The aim is a minimum direct gap of 1.879 eV (tolerance 0.020 eV) for AlGa2P3 (Imm2), to be reached by varying the shear strain between [001] and [100]. Calculations use PBE in the unnamed code. The accessible settings are restricted to 0, +2.25, +4.5 and +6.75 %.

A first calculation at +6.75 % returns 1.611 eV. The first run used a setting at one end of the available range and gave a value below the target, so only settings on one side remain. The next run, at +4.5 %, gives 1.762 eV. A linear estimate from the last two points places the target near +2.8 %. We run the closest setting, +2.25 %, and obtain 1.886 eV. The result is close enough to the target of 1.879 eV, so no further runs are needed.